**Strain along [010] under uniaxial stress needed to reach a target volume per atom in FeSe (Cmme)**

Using rev-vdW-DF2 in VASP, we determine at which strain along [010] under uniaxial stress the volume per atom of FeSe (Cmme) comes to 18.643 Å³, within 0.020 Å³. The runs were limited to -1.5, 0, +1.5 and +3 %, and any answer has to be chosen from among these settings.

We begin at 0 %, where the calculation gives 18.342 Å³. Because stretching a crystal usually gives it more volume, a result that is too low tells us which side to search on. The next run uses +3 % and gives 18.652 Å³. Since this lies within the tolerance, the search is finished.